# Adjusting the strain along [100] under uniaxial stress to set the volume per atom of SnPb3Se2S2 (Pmmm)

To determine at which strain along [100] under uniaxial stress the volume per atom of SnPb3Se2S2 (Pmmm) comes to 26.37 Å³ (within 0.01 Å³), we performed a series of PET-OMAD-S calculations with UPET. Runs can be carried out only at -3, -2, -1 and 0 %, with no intermediate settings.

We began at 0 %, which yields 26.59 Å³. It is known that stretching a crystal usually gives it more volume. As the value reached so far is too high, the search moves to the side this points to, where -2 % gives 26.45 Å³. From a straight line through the last two points, the target should lie at roughly -3.1 %. The run at -3 %, the nearest setting available, yields 26.36 Å³. This agrees with the target of 26.37 Å³ within the tolerance, and the search therefore ends here.